Which of 11 crystals that contain arsenic has a formation energy of −0.42 eV/atom, within 0.02 eV/atom? I calculate the formation energy with PET-MAD-S 1.6+D3(BJ) in UPET, one candidate at a time. The following table lists the volume per atom for every candidate, as known from earlier calculations.

| candidate | structure | volume per atom (Å³) |
|---|---|---|
| In2AsP | R3m | 26.645 |
| BiAsTe2Se | R3m | 29.561 |
| CdSnAs2 | I-42d | 27.904 |
| Y4As2Se3 | P-6m2 | 27.590 |
| SbAsSeSI2 | P2_1 | 30.105 |
| Al8As5P3 | R3m | 21.679 |
| Ga3SbAsP | Cm | 23.342 |
| AsPBr4N2 | Cm | 27.923 |
| In6Sb2As3P | Pmm2 | 29.520 |
| Al3Ga2In5As10 | Pm | 25.157 |
| Al3GaAsP3 | R3m | 20.724 |

I choose the next candidate using a trend from earlier results: in crystals that contain arsenic, a larger volume per atom mostly comes with a higher formation energy. I start with AsPBr4N2, whose formation energy comes out as −0.31 eV/atom. To bring the value down, I go to a crystal with a smaller volume per atom: In2AsP (26.645 Å³). It gives −0.36 eV/atom. Fitting a straight line through the two latest results, I estimate a volume per atom of about 25.111 Å³. No remaining crystal is closer than Al3Ga2In5As10, with 25.157 Å³, which gives −0.43 eV/atom. With this crystal I have found the one with −0.42 eV/atom, after three runs in all.